Here the thickness of a film with (100) faces is varied until the calculated density of states near the Fermi level of Ti2N (rutile) lies within 0.030 states/eV per atom of 1.215 states/eV per atom. All runs use PBE in VASP 6.6.1. No runs can be made between the listed settings, which are 5, 7.4, 9.9 and 12.4 Å.

The search begins at 9.9 Å, where the calculation gives 1.065 states/eV per atom. Because the result is too low and one run cannot tell which way to go, 7.4 Å is tried as a second setting, giving 1.202 states/eV per atom. Since the result falls inside the tolerance, the search is complete after two runs.